## Finding the pressure that gives CoSi2 (fluorite) a target Drude plasma energy

We search for the pressure that brings the Drude plasma energy of CoSi2 (fluorite) to 6.53 eV within 0.01 eV, using PBEsol in the unnamed code. Runs are available at 0, 2, 4 and 8 GPa and at no other setting.

Our first run uses 0 GPa and returns 6.45 eV. With the first run at an end setting already too low, the search continues in the one direction left open. It tries 2 GPa and obtains 6.49 eV. From the last two runs, a linear estimate puts the target at about 4.0 GPa. The run at 4 GPa, the nearest available setting, returns 6.53 eV. With this the search reaches 6.53 eV within the tolerance and stops.